### Matching a desired minimum direct gap across crystals that contain aluminium

Calculations with GPAW 26.7.0 at the PBE level are applied to 14 crystals that contain aluminium, one at a time, to find a crystal whose minimum direct gap is 2.7 eV within 0.2 eV.

Previous calculations have established the volume per atom for each candidate, and the table that follows gathers these results.

| candidate | structure | volume per atom (Å³) |
|---|---|---|
| AlIn4AsP4 | Cm | 25.654 |
| YAl3B2N6 | P3m1 | 10.218 |
| AlGa3P4 | P-43m | 21.214 |
| Al3InSb4 | P-43m | 31.483 |
| AlB2N3 | I-4m2 | 7.412 |
| BaTiAl2O6 | P4/mmm | 10.654 |
| LuAlO3 | R3m | 11.689 |
| ScAlGaN3 | P3m1 | 9.937 |
| TaMnAlCo | F-43m | 13.160 |
| AlInAg2Te4 | I-4 | 32.997 |
| ScAlO3 | R3c | 10.083 |
| CaLiAlF6 | P312 | 12.165 |
| AlGa5As4P2 | R3 | 22.975 |
| CaZrAl2O6 | P4/mmm | 10.058 |

Among crystals that contain aluminium, earlier results indicate that a larger volume per atom mostly goes together with a smaller minimum direct gap, which served as a guide in selecting the next candidate. The search starts with ScAlO3, for which the calculation gives 4.8 eV. Too high a result leads next to AlGa3P4, whose volume per atom of 21.214 Å³ is larger, and the calculation gives 1.8 eV. Since the target is undershot, the next candidate is TaMnAlCo, whose volume per atom is smaller at 13.160 Å³, and it returns 0.1 eV. Against expectation, TaMnAlCo takes the search further from the target, showing that the volume per atom does not account for everything. Because the last value is too low, BaTiAl2O6 is chosen next for its smaller volume per atom of 10.654 Å³, yielding 0.8 eV. Too low a result leads next to YAl3B2N6, whose volume per atom of 10.218 Å³ is smaller, and the calculation gives 2.6 eV. This crystal is therefore the one that was sought, and the search ended there.